## NiAu2Pd2Pt3 (Fmm2): density of states near the Fermi level as a function of biaxial strain in the (010) plane

The aim was to find the biaxial strain in the (010) plane at which the density of states near the Fermi level of NiAu2Pd2Pt3 (Fmm2) reached 1.364 states/eV per atom, within 0.005 states/eV per atom. This was determined by calculations with PBE in VASP 6.6.1. The calculations were restricted to 0, +0.75, +1.5 and +2.25 %, and no other settings were available.

The first run, at 0 %, gave 1.327 states/eV per atom. Since the first run already lay at an end of the range and fell below the target, the remaining choices lay on a single side. The search moved to +0.75 %, where the result was 1.361 states/eV per atom. The search was completed at +0.75 %, where the value of 1.361 states/eV per atom met the target.